This study searches for the strain along [001] under uniaxial stress that brings the band gap of Li2TaNbO6 (C2) to 6.498 eV, to within 0.010 eV, using PBE0@PBE calculations in GPAW. The geometries of the crystals come from an earlier relaxation with PBEsol. Runs can be performed at 0, +1, +2 and +3 %, and at no settings in between.

Starting from 0 %, the first result is 6.463 eV.

The opening run sat at one end of the available settings, and the value it produced was too low. The remaining candidates all lie on one side, so +1 % comes next. Its result is 6.523 eV. Both neighbouring settings, 0 % and +1 %, miss the tolerance, although the target of 6.498 eV lies between their results. The search therefore reports +1 % as the closest, with 6.523 eV. Interpolating linearly between the two results gives an estimate of about +0.6 %.